Goal: the biaxial strain in the (0001) plane at which GaAlN2 (P3m1) has a mean nearest-neighbour distance of 1.915 Å, within 0.001 Å. Calculations with PBE in VASP 6.6.1. Runs are possible only at -2.4, -1.6, -0.8 and 0 %.

First run at 0 %: 1.922 Å. Value too high. Because stretching a crystal usually moves its atoms apart, the search moves to -0.8 %. Result: 1.915 Å. This lies within tolerance. No further runs are needed.